At which pressure does WGe2 (Fm-3m) have a shortest interatomic distance of 2.622 Å, to within 0.004 Å? Calculations with r2SCAN in the unnamed code are used to answer this. For now, the runs are limited to the settings -2, -1, 0, 3, 7, 15, 30 and 50 GPa.

The first run, at 15 GPa, gives 2.550 Å. Our value at this stage is too low, and pressure usually brings the atoms closer together. The next setting is therefore −1 GPa, with a result of 2.639 Å. From the last two runs, a straight line puts the target at about 2.1 GPa. Closest to that is 3 GPa, with a result of 2.613 Å. The target lies between the results at −1 GPa and 3 GPa, so the next run is at 0 GPa, in between. It gives 2.632 Å. At this point the search stops with no setting inside the tolerance. For the neighbours 0 GPa and 3 GPa the results enclose 2.622 Å, and the nearer one is 3 GPa, with 2.613 Å. Drawing a straight line between the two results gives about 1.6 GPa for the target.